**Searching crystals that contain tin for a specified minimum direct gap**

The task is to find which of 9 crystals that contain tin has a minimum direct gap of 1.335 eV, within 0.090 eV. The minimum direct gap is calculated for one candidate at a time with PBEsol in GPAW 26.7.0. The mean nearest-neighbour distance of each candidate is known from earlier calculations and is listed below.

| candidate | mean nearest-neighbour distance (Å) |
|---|---|
| Ca2Sn (antifluorite) | 3.235 |
| Si4GeSn (Imm2) | 2.424 |
| SiGeSnSe6 (P2) | 2.353 |
| K2SnBr6 (Fm-3m) | 2.857 |
| BaSnO3 (cubic perovskite) | 2.232 |
| SiGeSn2O8 (Imm2) | 1.867 |
| HfSnPb2O6 (P4mm) | 2.136 |
| SnO2 (fluorite) | 2.197 |
| Ba2GeSnF12 (C2/m) | 2.006 |

Among crystals that contain tin, a larger mean nearest-neighbour distance has in earlier results mostly gone with a smaller minimum direct gap, and the choice is made accordingly.

1. The first calculation, for SiGeSnSe6, gives 0.320 eV.
2. As the result lies below the target, Ba2GeSnF12 is chosen next for its smaller mean nearest-neighbour distance of 2.006 Å. It yields 5.268 eV.
3. Joining the two latest results by a straight line gives a mean nearest-neighbour distance of roughly 2.282 Å for the target. Among those left, BaSnO3, with 2.232 Å, lies nearest. Its result is 1.352 eV.

The result agrees with the target of 1.335 eV within the tolerance, and this crystal is therefore the one that was sought.